### Finding the biaxial strain in the (001) plane that gives Mg2ZnO3 (I4/mmm) a chosen minimum optical phonon frequency

The biaxial strain in the (001) plane is adjusted until the minimum optical phonon frequency of Mg2ZnO3 (I4/mmm) lies within 0.6 cm⁻¹ of 162.1 cm⁻¹. Each run uses PBEsol as implemented in VASP 6.6.1. Each calculation must use one of the settings -1.6, -0.8, 0, +0.8 and +1.6 %. Settings outside this list are not available.

Starting at 0 %, the calculation returns 159.7 cm⁻¹. This value is too low. A single run does not show which way to go, so a second run is made at −1.6 %. It gives 164.8 cm⁻¹. The last two runs suggest, by a linear estimate, a setting of about −0.75 %. The closest available one is −0.8 %. It gives 162.5 cm⁻¹. This value is within the tolerance. The search ends after three runs.